PET-OMAD-S calculations in UPET are used to find at which strain along [1-100] under uniaxial stress the density of TaSi2 (P6_422) equals 9.358 g/cm³, within 0.020 g/cm³. The accessible settings are limited to -3, -1.5, 0, +1.5 and +3 %, and no intermediate values can be run.

The first run, at 0 %, gives 9.174 g/cm³.
At this stage the value is too low. Given that stretching a crystal usually lowers its density, −1.5 % is the setting to try next, and it gives 9.260 g/cm³.
From a linear estimate through the last two runs, the target lies near −3.2 %. The run at −3 %, the closest available, gives 9.350 g/cm³.
This is within the tolerance of the target, and the search ends.

The table below gives every run from this study in the order it was carried out.

```
strain (%)  density (g/cm³)
0                     9.174
−1.5                  9.260
−3                    9.350
```